# Determination of the biaxial strain in the (0001) plane yielding a specified in-plane stress for CuAgCl2 (P3m1)

The question is at which biaxial strain in the (0001) plane the in-plane stress of CuAgCl2 (P3m1) comes to 0.848 GPa, within 0.080 GPa. It was answered by calculations with PET-OMat-S using UPET. No settings other than -2.4, -1.2, +1.2 and +2.4 % can be used in the calculations.

The calculation at -2.4 %, the first of the series, gave -0.860 GPa. The result up to this point was too low. This, together with the fact that more stretching needs more tensile stress, led to -1.2 % being calculated next, and -0.442 GPa was obtained. By a linear estimate, the target is reached at about +2.5 %. The run at the nearest setting, +2.4 %, yielded 0.821 GPa. This result is within the tolerance, so the search was concluded.